I looked for the biaxial strain in the (001) plane at which the maximum atomic spin moment of Hf3CrC2N2 (P4mm) hits 2.728 μB (tolerance 0.006 μB), using PBE in VASP 6.6.1. Runs are only available at -1, -0.5, 0, +0.5 and +1 %.

First run at -0.5 %, result 2.666 μB. That is too low, and one run doesn't tell which way to go, so I tried +0.5 %: 2.727 μB. Close enough to 2.728 μB, so that ends the search after two runs.